# A survey of crystals of space group Fmmm that contain silicon in pursuit of a target maximum zone-centre phonon frequency without LO shift

Among 8 crystals of space group Fmmm that contain silicon, the search is for a crystal with a maximum zone-centre phonon frequency without LO shift of 443.7 cm⁻¹, allowing 3.0 cm⁻¹. Each candidate's maximum zone-centre phonon frequency without LO shift is computed in turn with PET-MAD-S 1.6 in UPET 0.3.1. Each candidate's mean atomic mass is known from the outset and appears in the table below.

| candidate | mean atomic mass (u) |
|---|---|
| W3Mo2Si10 | 68 |
| W2MoSi6 | 70 |
| VW2Si4Ge2 | 75 |
| SiC | 20 |
| SiGe | 50 |
| Ti4Si3C | 36 |
| SiSn | 73 |
| Ti8Si7Ge | 41 |

In crystals of space group Fmmm that contain silicon, as earlier calculations show, a higher mean atomic mass mostly coincides with a lower maximum zone-centre phonon frequency without LO shift. The search takes this tendency as its guide.

The search starts with SiSn, which gives 438.2 cm⁻¹.

The last result lies below the target, which points to a crystal with a lower mean atomic mass. W3Mo2Si10, at 68 u, produces 443.3 cm⁻¹.

With this value close to 443.7 cm⁻¹, the search has found its crystal after two runs.